# Effective electron mass search among crystals of space group I4/mmm that contain oxygen

Search among 8 crystals of space group I4/mmm that contain oxygen for an effective electron mass of 0.426 mₑ (tolerance 0.006 mₑ). Each candidate run separately, PBEsol in VASP 6.6.1.

Known values of minimum direct gap from previous calculations, per candidate:

```
candidate   minimum direct gap (eV)
CaLi2Ta2O7                    2.546
Mg3Zn2O5                      3.101
K2SrSb2O7                     0.936
BaLi2Ta2O7                    2.478
Zr2Hf3O10                     3.513
Bi2SO2                        1.595
Li2MgTa2O7                    2.645
SrLi2Ta2O7                    2.530
```

Guide for the search: in earlier results for crystals of space group I4/mmm that contain oxygen, effective electron mass mostly rises with minimum direct gap, a larger minimum direct gap going with a larger effective electron mass.

The first candidate, Bi2SO2, gives 0.184 mₑ. Below target, so larger minimum direct gap next: BaLi2Ta2O7, minimum direct gap 2.478 eV, gives 0.416 mₑ. Estimate by straight line: minimum direct gap ≈ 2.516 eV. Next SrLi2Ta2O7 (2.530 eV): 0.411 mₑ. SrLi2Ta2O7 moved the result away from the target, against the rule of thumb. Minimum direct gap does not decide alone. Search continues. To bring the result up, Li2MgTa2O7 is calculated next, with a larger minimum direct gap of 2.645 eV. It gives 0.429 mₑ. This is the crystal sought. Search closed.